The question here is which of 14 crystals that contain lithium has a longitudinal speed of sound of 3.503 km/s, within 0.200 km/s, with the longitudinal speed of sound calculated for one candidate at a time at the PBE level in VASP.

Earlier calculations provide the mean nearest-neighbour distance for every candidate, as summarised below.

| candidate | mean nearest-neighbour distance (Å) |
|---|---|
| LiHg (CsCl type) | 2.8876 |
| Na3LiI4 (P-43m) | 2.9234 |
| NaLi3H4 (Pmmm) | 2.0527 |
| Li2Ag (R3m) | 2.7903 |
| NaLiTa2O6 (P4/mmm) | 2.1470 |
| LiPO2 (R-3m) | 2.1291 |
| LiScF4 (R-3m) | 2.1237 |
| Li2NbVO6 (R-3) | 1.9237 |
| Li2TaAsO6 (P4/m) | 1.9683 |
| LiZn5 (P-62m) | 2.7005 |
| Li2TaSbO6 (P4/m) | 2.0633 |
| LiMgPd2 (Heusler) | 2.6814 |
| Li2TaSbO6 (R-3) | 1.9821 |
| Li2AlBS4 (I-4) | 2.1135 |

Among crystals that contain lithium, earlier results indicate that a larger mean nearest-neighbour distance mostly goes together with a lower longitudinal speed of sound, which served as a guide in selecting the next candidate.

The first calculation, for Li2NbVO6, returns 8.143 km/s. The value lies above the target, which points to a candidate whose mean nearest-neighbour distance is larger. For Li2Ag, with 2.7903 Å, the result is 3.386 km/s. This crystal is therefore the one that was sought, and the search ended there.